### A search among crystals that contain aluminium for a prescribed effective hole mass

The target is an effective hole mass of 2.051 mₑ, within 0.050 mₑ, among 10 crystals that contain aluminium. The effective hole mass is obtained for one candidate at a time from PBE calculations in VASP.

Values of the band gap, known from earlier calculations, are tabulated below for all candidates.

| candidate | structure | band gap (eV) |
|---|---|---|
| Al5GaInAs7 | Cm | 1.05 |
| Al3GaB2As4P2 | Cm | 0.33 |
| Y2AlGaN4 | Pmm2 | 1.22 |
| Al2In4As3P3 | P3m1 | 0.41 |
| AlBiO3 | I4/mcm | 1.55 |
| AlGaCu2S4 | I-4 | 1.12 |
| Al6GaP7 | R3m | 1.55 |
| Al5GaP6 | Cm | 1.85 |
| YAl2InN4 | P3m1 | 1.40 |
| ScAl3N4 | P-43m | 3.25 |

Among crystals that contain aluminium, a larger band gap has mostly gone with a larger effective hole mass in earlier results, and the search makes use of this.

A first calculation for Al5GaInAs7 yields 0.184 mₑ.

With the value too low, ScAl3N4 is chosen next for its larger band gap of 3.25 eV. Its result is 2.056 mₑ.

Having reached the target after two runs, the search ends with this crystal.